Goal of this workflow: a volume per atom of 18.208 Å³ (within 0.040 Å³) for ZnCuS2 (P3m1), reached by adjusting the biaxial strain in the (0001) plane. Each run is a PBEsol calculation in the unnamed code. You can choose from 0, +1, +2 and +3 %. Other settings cannot be run.

At +3 %, the first calculation comes out at 18.681 Å³.

The result so far is too high. Since stretching a crystal usually gives it more volume, the next run moves to +1 %, which gives 18.212 Å³. This is within the tolerance of the target, so the search stops here.